For Pt2SiGe (Pmc2_1), the share of Pt replaced by Pd is sought at which the density comes to 9.58 g/cm³, within 0.20 g/cm³. Each run is a calculation with PET-MAD-S 1.6 in UPET 0.3.1. The set of settings at which calculations were possible is limited to 0, 25, 50, 75 and 100 %.

The search begins at 50 %, where the value obtained is 10.69 g/cm³. As the value is too high and the direction of change is not yet known, a further calculation is performed at 0 %. It gives 12.89 g/cm³.

Drawing a straight line through the two most recent results suggests about 75 %. The run is therefore made at 75 %, the nearest available setting, and yields 9.55 g/cm³. The result is therefore within the tolerance, and the search concludes.